The aim is to find, among 13 crystals that contain lanthanum, a crystal whose elastic constant C44 is within 2 GPa of 36 GPa. Each candidate is calculated in turn with PBEsol in VASP 6.6.1. The table lists the volume per atom of each candidate from previous calculations.

| candidate | structure | volume per atom (Å³) |
|---|---|---|
| NaLi2LaSb2 | P-3m1 | 23.8 |
| LaAl2 | cubic Laves | 21.8 |
| LaScIn2O6 | P-6m2 | 14.6 |
| LaAu | CsCl type | 25.6 |
| LaMg2Te3F | P-6m2 | 24.8 |
| La2Zr2O7 | Fd-3m | 14.1 |
| KLaO2 | R-3m | 18.2 |
| LaScInN3 | I4mm | 14.2 |
| La3InO | Pm-3m | 25.1 |
| LaYTe3 | P3m1 | 33.6 |
| LaOs2Si2 | I4/mmm | 17.5 |
| LaMgNO | P4/mmm | 15.1 |
| La2TiPbO6 | R-3 | 14.7 |

The choice uses the trend found earlier for crystals that contain lanthanum: a larger volume per atom mostly comes with a lower elastic constant C44. We start with LaYTe3, whose elastic constant C44 comes out as 28 GPa. Too low. The next candidate has a smaller volume per atom: LaAu, at 25.6 Å³, gives 21 GPa. The result for LaAu moved away from the target, against the rule of thumb, so the volume per atom is not all that counts. The search continues. Since the result is too low, we turn to a smaller volume per atom and take LaAl2 (21.8 Å³). It gives 44 GPa. The straight line through the last two results reaches the target near a volume per atom of 23.1 Å³. The nearest candidate left is NaLi2LaSb2 (23.8 Å³), with 36 GPa. This crystal matches the target of 36 GPa within tolerance and is the one sought, found after four runs.